The question here is at which pressure the lattice parameter a of ZrCo6SiGe5 (P6mm) comes within 0.0040 Å of 4.9706 Å. I answered it with MACE-MPA-0 calculations in MACE. Calculations are possible at 0, 2.5, 5 and 10 GPa only, and at no other setting.

The first run, at 0 GPa, gives 5.0564 Å. The current value is too high. From physics, pressure usually shortens the lattice parameters. The next setting is therefore 2.5 GPa, and there the value is 5.0325 Å. A straight line through the last two runs reaches the target at about 9.0 GPa. The nearest setting available is 10 GPa, which gives 4.9707 Å. I accepted this value, since it lies within the tolerance, and made no further runs.

The runs described above are listed below in chronological order.

| pressure (GPa) | a (Å) |
|---|---|
| 0 | 5.0564 |
| 2.5 | 5.0325 |
| 10 | 4.9707 |